Search over strain along [1-100] under uniaxial stress for a target uniaxial stress of ScInN2 (P3m1)

For ScInN2 (P3m1), the strain along [1-100] under uniaxial stress is varied until the uniaxial stress comes to 1.176 GPa, within 0.200 GPa. The calculations use MACE-MPA-0+D3(BJ) in MACE 0.3.16. The choice of setting is restricted to -2, -1, +1 and +2 %.

The first run, at +2 %, gives 2.470 GPa. The search moves to -1 %, because the value is too high and more stretching needs more tensile stress. At -1 % the result is -1.213 GPa. A straight line through the last two runs reaches the target at about +0.9 %. The nearest available setting is +1 %, which gives 1.235 GPa. That meets the target of 1.176 GPa. Search complete.